Using PBEsol in CP2K, we look for the biaxial strain in the (0001) plane at which the minimum direct gap of ScAlN2 (P-3m1) equals 1.375 eV to within 0.010 eV. The choice is limited to -0.75, 0, +0.75 and +1.5 %. Runs at other settings are not possible.

The search begins at 0 %, with a result of 1.306 eV. This is too low, and one run does not tell us which way to go, so a second run is made at +0.75 %. It gives 1.378 eV. That is close enough to the target of 1.375 eV, and the search stops after two runs.